Sought: the pressure that gives ZrH2 (I4/mmm) a density of 5.801 g/cm³ ± 0.030 g/cm³. Method: r2SCAN. Program: the unnamed code. Calculations are available only at 0, 4, 8 and 16 GPa.

Run 1: 0 GPa, result 5.638 g/cm³.

The result is too low. The next setting, 4 GPa, was taken on the side indicated by the fact that pressure raises the density. It gave 5.797 g/cm³.

This meets the target within the tolerance. No further runs were made.